The aim of this search is to find which of 10 crystals that contain scandium has a band gap of 1.03 eV, within 0.10 eV. The band gap is calculated with vdW-DF-cx in VASP for one candidate at a time. The geometries were taken from an earlier relaxation with r2SCAN. The table below lists the candidates together with their mean atomic mass, which is already known.

| candidate | structure | mean atomic mass (u) |
|---|---|---|
| Sc3Al2InN6 | Cm | 32 |
| YScIn2N4 | Cm | 52 |
| ScNbSi | Fmmm | 55 |
| Sc3AlIn2N6 | C2/m | 40 |
| Sc3Al2GaN6 | Amm2 | 29 |
| ScInN2 | C2/m | 47 |
| ScSn3 | P6_3/mmc | 100 |
| ScAl3O6 | Cm | 22 |
| ScAl5N6 | C2/m | 22 |
| ScAlN2 | C2/m | 25 |

For crystals that contain scandium, it is known from earlier results that the mean atomic mass and the band gap mostly move in opposite directions: those with a higher mean atomic mass tend to have a smaller band gap. This served as a guide in choosing.

As a starting point, ScNbSi is calculated, giving a band gap of 0.00 eV. This is too low, so a crystal with a lower mean atomic mass is tried next: Sc3Al2InN6, whose mean atomic mass is 32 u. It gives 1.09 eV. This crystal is therefore the one that was sought, found after two runs.